Problem: at which biaxial strain in the (111) plane does the band gap of Si (diamond) reach 0.437 eV, within 0.010 eV? We answer this with calculations using PBE in Quantum ESPRESSO 7.5. The allowed settings are 0, +1.5, +3 and +4.5 %, and no others.

The first run is at 0 %. It gives 0.609 eV. The first setting lies at the end of the range. Its value is too high. So the search continues on the one side that is left, with +3 %. This gives 0.438 eV. This is within the tolerance. The search ends here.